At which strain along [1-100] under uniaxial stress does WTe2 (P6_3/mmc) attain a band gap of 1.105 eV within 0.004 eV? I address this question with G0W0@LDA in ABINIT. The geometries come from an earlier relaxation with rVV10, not from the method used for the properties. The settings available to me were -0.75, 0, +0.75 and +1.5 %, and I have no results in between.

My first run, at 0 %, gives 1.132 eV. The value lies above the target. With only one point I cannot tell the direction, so I try +1.5 % next and obtain 1.057 eV. A straight line through the last two runs reaches the target at about +0.54 %. The nearest available setting is +0.75 %, which gives 1.102 eV. This is close enough to 1.105 eV to meet the tolerance, and I stopped there.